**Which of the crystals of the CdI2 type has the wanted Fermi velocity?**

The search covers 11 crystals of the CdI2 type, looking for a Fermi velocity of 4.3 ×10⁵ m/s within 0.2 ×10⁵ m/s. I calculated the Fermi velocity for one candidate at a time, with LDA in FLEUR MaX-R8.1. For the crystal structures, a relaxation with another method, rev-vdW-DF2, was done first.

For each candidate, the mean atomic mass is already known, as listed below.

```
candidate,mean atomic mass (u)
GeSe2,76.86
CoN2,28.98
PtSe2,117.67
PdSe2,88.12
CrS2,38.71
FeI2,103.21
CoO2,30.31
NiTe2,104.63
TaSe2,112.96
PtTe2,150.09
WSe2,113.93
```

Among crystals of the CdI2 type, a higher mean atomic mass has mostly gone with a higher Fermi velocity in earlier results. I used that to guide the choice.

I started with FeI2, which gives 0.9 ×10⁵ m/s. Too low, so the next choice is a crystal whose mean atomic mass is higher. That is PtTe2, at 150.09 u, and it comes out at 5.7 ×10⁵ m/s. The value is too high. Going to a lower mean atomic mass leads to WSe2 at 113.93 u, which gives 4.1 ×10⁵ m/s. That is close enough to 4.3 ×10⁵ m/s, so the search stops with this crystal.